Which of 11 crystals that contain gold reaches a Young's modulus of 29 GPa, within 4 GPa? To answer this, I computed the Young's modulus of one candidate at a time with PET-MAD-S 1.6 in UPET. Table 1 lists the volume per atom of each candidate, taken from earlier calculations.

<table>
<tr><th>candidate</th><th>volume per atom (Å³)</th></tr>
<tr><td>Li2Ag3Au3 (P-6m2)</td><td>16.5</td></tr>
<tr><td>SrAu2SiS4 (I222)</td><td>23.7</td></tr>
<tr><td>Au3PtIr2 (P4mm)</td><td>16.1</td></tr>
<tr><td>Na4Au2SbAs (Amm2)</td><td>24.3</td></tr>
<tr><td>AuPt (WC type)</td><td>16.5</td></tr>
<tr><td>AuGe2 (fluorite)</td><td>20.5</td></tr>
<tr><td>ZnAu (CsCl type)</td><td>15.6</td></tr>
<tr><td>Nb6AuIr (P-4m2)</td><td>17.4</td></tr>
<tr><td>AuSn (R-3m)</td><td>23.1</td></tr>
<tr><td>NaAgAu2F8 (I422)</td><td>14.3</td></tr>
<tr><td>HfAuGe (I4/mmm)</td><td>18.0</td></tr>
</table>

Earlier results for crystals that contain gold show that those with a larger volume per atom mostly have a lower Young's modulus. I used this trend to guide the choice of candidates.

1. I began with AuPt and found a Young's modulus of 93 GPa.
2. This is too high, so I turned to a crystal with a larger volume per atom: AuSn, whose volume per atom is 23.1 Å³. It gave 32 GPa.

I find that AuSn satisfies the target with 32 GPa, reached after two runs in total.